Which of these 14 crystals of three elements reaches a Young's modulus of 124.05 GPa, within 7.00 GPa? We find out by running r2SCAN+D4 in the unnamed code on one candidate after another. We start from known values. Earlier calculations give the following mean nearest-neighbour distances:

| candidate | structure | mean nearest-neighbour distance (Å) |
|---|---|---|
| Zn3CdSe4 | I-42m | 2.5139 |
| CaMg2N2 | P-3m1 | 2.2061 |
| Ga4AsP3 | Amm2 | 2.3611 |
| K3SI | R3 | 3.1534 |
| CsSe2O6 | Fd-3m | 1.9831 |
| AlGaS3 | R3c | 2.3667 |
| CuAg3Br4 | P-43m | 2.5340 |
| Al2TeSe | P-6m2 | 2.5468 |
| ZnCd3Se4 | I-42m | 2.6114 |
| GaInAs2 | P-4m2 | 2.5075 |
| Na3SI | Pm-3m | 2.8495 |
| In2SeS | P-3m1 | 2.5845 |
| Ag3SI | R3 | 2.6252 |
| Al3BP4 | P-43m | 2.1666 |

For crystals of three elements, earlier results suggest a simple rule: a larger mean nearest-neighbour distance mostly means a lower Young's modulus. We follow it here.

The first candidate is Al2TeSe, and its Young's modulus comes out as 39.62 GPa. That is too low, so next we take a crystal with a smaller mean nearest-neighbour distance: CaMg2N2, whose mean nearest-neighbour distance is 2.2061 Å. It gives 201.52 GPa. The last two results, joined by a straight line, suggest a mean nearest-neighbour distance of about 2.3691 Å. Nearest among the rest is AlGaS3 with 2.3667 Å, and it comes out at 124.77 GPa. So this is the crystal we wanted, and the search ends here.